The aim is a bulk modulus of 132 GPa for MgAl2C2 (P-3m1), within 1 GPa, by changing the biaxial strain in the (11-20) plane. Each setting was calculated with PBEsol, using Quantum ESPRESSO. Keep in mind that we can only run the calculations at -1.6, -0.8, 0, +0.8 and +1.6 %, so the answer has to be one of those settings.

Starting at -0.8 %, the value is 145 GPa. Too high so far. To see which way the value moves, a second run was made at 0 %, with the result 138 GPa. From the last two runs, a linear estimate gives about +0.69 %. Taking the nearest available setting, +0.8 %, the result is 132 GPa. Since this is within the tolerance, the search is finished, with three runs in total.